Which of 14 crystals that contain sulfur has a volume per atom of 19.5 Å³, within 0.6 Å³? I worked through them one at a time with PBE calculations in VASP.

The mean atomic mass is already known for every candidate, as listed below.

| candidate | mean atomic mass (u) |
|---|---|
| Zr2HfTiS8 (C222) | 55 |
| Hg6TeSe3S2 (Cm) | 136 |
| LaFeSO2 (P4/mmm) | 52 |
| BaNiS2 (P4/nmm) | 65 |
| Mg3Hg3Se5S (Cm) | 92 |
| Pb6TeSe3S2 (Cm) | 139 |
| ZnCd4Te3S2 (R3m) | 96 |
| Na2Sb2S3O3 (R3) | 43 |
| Ti2SN2 (Cmc2_1) | 31 |
| Ta3VS10 (P4mm) | 65 |
| MoSBr (F-43m) | 69 |
| Ba3SiS (Pm-3m) | 94 |
| LiAuS2 (C2/c) | 67 |
| Au2S3 (Fdd2) | 98 |

I chose the next candidate using a trend from earlier results: for crystals that contain sulfur, a higher mean atomic mass mostly means a larger volume per atom.

1. I began with Ti2SN2. Its volume per atom comes out at 18.5 Å³.
2. To bring the value up, Na2Sb2S3O3 is chosen for its higher mean atomic mass (43 u). Result: 19.3 Å³.

So this crystal is the answer, after two runs.